### Finding the biaxial strain in its plane that gives BiSbIBr5 (single layer) a target minimum direct gap

Our aim is a minimum direct gap of 3.268 eV for BiSbIBr5 (single layer), within 0.005 eV. The setting to vary is the biaxial strain in its plane, and each run is an HSE06@PBE calculation in GPAW 26.7.0. All calculations start from structures relaxed earlier with PBE. Runs can be done at 0, +0.75, +1.5 and +2.25 %, but not at any setting in between or beyond.

We start at 0 % and get 3.299 eV.

The first run used the setting at one end of the range, and its value came out too high. That leaves only settings on one side, so the next run uses +0.75 %. It gives 3.268 eV. That is close enough to the target of 3.268 eV, so the search ends after two runs.